**A target volume per atom among crystals of space group Cmmm that contain carbon**

Among 13 crystals of space group Cmmm that contain carbon, we look for one with a volume per atom of 11.263 Å³, to within 0.100 Å³. Candidates are calculated one after another with PET-OMat-S in UPET. The mean atomic mass is already known for each candidate and is listed below.

| candidate | mean atomic mass (u) |
|---|---|
| Hf4CN | 123 |
| TiTa2NbC4 | 69 |
| Ta2NbC3 | 82 |
| Hf4CN3 | 96 |
| TaNb3C4 | 63 |
| Ta3NbC4 | 85 |
| Hf2TiC3 | 73 |
| HfTa2NbC4 | 85 |
| TiTaC | 80 |
| Ti3CN2 | 31 |
| Ti2Ta2CN | 81 |
| ZrTa2WC4 | 86 |
| Hf2Mo2CN | 96 |

Earlier results for crystals of space group Cmmm that contain carbon show that those with a higher mean atomic mass mostly have a larger volume per atom. This guides the choice of the next candidate.

ZrTa2WC4 is calculated first and gives 11.389 Å³.

The last result is too high, so the next candidate has a lower mean atomic mass: Ta3NbC4, with 85 u. It gives 11.278 Å³.

This crystal meets the target 11.263 Å³ within the tolerance, so it is the one sought. The search ends after two runs.